## Finding the biaxial strain in the (001) plane at which SnO2 (rutile) reaches a target minimum direct gap

Finding the biaxial strain in the (001) plane at which the minimum direct gap of SnO2 (rutile) is 0.948 eV, within 0.010 eV, took several PBEsol calculations in FLEUR, which I describe below. Before these calculations, the structures were relaxed with LDA. Runs are possible only at 0, +1, +2 and +3 %, so that is the set of settings to choose from.

My starting point was 0 %, and the result there was 1.134 eV.

Because the run at the end of the range already gave too high a value, the remaining candidates all lay on one side of it. Of those, +1 % was next, and it gave 1.040 eV.

A straight line through the last two runs reaches the target at about +2.0 %, and the nearest setting available is +2 %, which gave 0.953 eV.

Since this lies within the tolerance, the search was complete after three runs.